Matching the Fermi velocity of TaNbN (P3m1) to a target value through the strain along [0001] under uniaxial stress

The strain along [0001] under uniaxial stress at which the Fermi velocity of TaNbN (P3m1) reaches 6.436 ×10⁵ m/s, within 0.009 ×10⁵ m/s, is sought by calculations with PBEsol in VASP 6.6.1. Calculations are available for -1, -0.5, 0, +0.5 and +1 % only.

The search is started at 0 %, which gives 6.498 ×10⁵ m/s. Too high a value is obtained, so a second run is made at -1 % to establish the direction. The result is 6.558 ×10⁵ m/s.

Linear estimation from the last two results gives about +1.03 %. At +1 %, the nearest setting available, 6.372 ×10⁵ m/s is obtained. The target is estimated at about +0.31 % by a straight line through the last two points. A run at +0.5 %, the nearest available setting, gives 6.441 ×10⁵ m/s. The target is thus met within the tolerance after four runs.